The task: among 9 crystals of space group P2, find one with a minimum direct gap of 4.454 eV, within 0.070 eV. Each candidate is calculated in turn with PBE in Quantum ESPRESSO 7.5. All structures come from an earlier relaxation with PBEsol. The mean atomic mass of each candidate is already known:

| candidate | mean atomic mass (u) |
|---|---|
| LaYTaNbO8 | 52.5 |
| SnSiO4 | 35.1 |
| Li6BiAsO8 | 28.3 |
| HfSiSnO6 | 46.8 |
| LuYTa2O8 | 62.8 |
| SiGeSnO6 | 35.0 |
| HfSiO4 | 45.1 |
| LuTa2AlO8 | 57.7 |
| Li6SbAsO8 | 22.9 |

We can use a trend here. Earlier results for crystals of space group P2 show that the minimum direct gap is mostly larger where the mean atomic mass is higher. This points to the next candidate. First up: LaYTaNbO8, with a minimum direct gap of 3.797 eV. This falls short. A higher mean atomic mass should help, so LuYTa2O8 is tried. Its mean atomic mass is 62.8 u, its result 4.474 eV. The search ends with LuYTa2O8. Its value of 4.474 eV lies within the tolerance. Total: two runs.